Choosing among crystals of space group P2/m that contain sulfur to match a set effective hole mass

The aim is to find a crystal among 8 crystals of space group P2/m that contain sulfur whose effective hole mass is 1.035 mₑ, accurate to 0.010 mₑ. Candidates are run one at a time with r2SCAN in VASP. The geometries used here come from an earlier relaxation with PBE+D3(BJ). From previous calculations, the band gap of each candidate is as follows.

```
candidate  band gap (eV)
HfPtS4              0.87
HfPtSe2S2           0.64
TiPtS4              0.45
GeSnS4              1.10
ZrPtS4              0.77
ZrPtSe2S2           0.54
PtSnSe2S2           0.44
Mo2SeS3             0.79
```

Previous results for crystals of space group P2/m that contain sulfur point to a trend: a larger band gap mostly comes with a larger effective hole mass. The search follows this trend.

1. The search begins with HfPtSe2S2, giving 0.516 mₑ.
2. This is below the target, so we move to a crystal with a larger band gap, namely GeSnS4 (1.10 eV), which gives 1.032 mₑ.

That matches the target of 1.035 mₑ, and the search stops after two runs.